## Identification of a crystal with a given minimum direct gap among crystals of four elements

For 12 crystals of four elements, the minimum direct gap is not yet known. The crystal that reaches 5.061 eV, within 0.200 eV, is located by calculating the candidates successively with HSE06 in VASP. Before these calculations, the structures were relaxed with a different method, r2SCAN.

The candidates, together with their known mean atomic mass, are as follows:

```
candidate    structure  mean atomic mass (u)
HfGeN2O             Cc                  59.0
Li4Nb4SO7           Cm                  34.0
MgScGaO4           R3m                  29.0
BeAg2SnS4        I-42m                  59.0
MgPbSeS           Pmm2                  85.6
Al2Ga2SbP3        Amm2                  51.0
Pb2Sb2Te3S2         Cm                 122.8
Sc2GaIn2N5        R-3m                  45.9
AlGaIn2As4       P-4m2                  78.3
CaAlSbO         P6_3mc                  51.2
TaBi2SbO8         P2/c                  70.7
Ga2InSbAs2        Imm2                  87.6
```

For crystals of four elements, previous results indicate that the minimum direct gap is mostly smaller where the mean atomic mass is higher. The choice of the next candidate is based on this trend.

For Li4Nb4SO7, the first candidate, the calculation yields 2.288 eV. Since the value is too low, MgScGaO4 is calculated next, its mean atomic mass (29.0 u) being lower. The result is 4.993 eV. The calculation for MgScGaO4 gives 4.993 eV, which satisfies the target of 5.061 eV. In all, two runs were made.